This search covers 11 crystals of space group P-4m2. The target shear modulus is 9 GPa, with a tolerance of 2 GPa. One candidate at a time is calculated with PET-MAD-S 1.6, using UPET 0.3.1. We already have the mean nearest-neighbour distance of each candidate from earlier calculations. The values are as follows.

```
candidate   mean nearest-neighbour distance (Å)
Sr2CdSe2F2                                 2.57
HfSiC2                                     1.98
AlIn5P6                                    2.51
SnPb3                                      2.94
MgZnO2                                     1.97
CsYCdN2                                    2.51
MgHgS2                                     2.48
GeSn2Pb                                    2.75
Co2NCl                                     1.94
AlBN2                                      1.69
MgNb6In                                    2.73
```

Earlier results for crystals of space group P-4m2 show a pattern. Those with a larger mean nearest-neighbour distance mostly have a lower shear modulus. This guides our choice among them. We start with CsYCdN2. The calculation gives 20 GPa. This result is too high. A crystal with a larger mean nearest-neighbour distance is tried next. That is Sr2CdSe2F2, with a mean nearest-neighbour distance of 2.57 Å. It gives 29 GPa. With Sr2CdSe2F2, the value moved the wrong way. The rule of thumb does not hold here. The mean nearest-neighbour distance alone does not decide the result. We continue. Since the result is too high, the next candidate has a larger mean nearest-neighbour distance. It is MgNb6In, whose mean nearest-neighbour distance is 2.73 Å. The calculation gives 9 GPa. The result lies within the tolerance. So this is the crystal sought.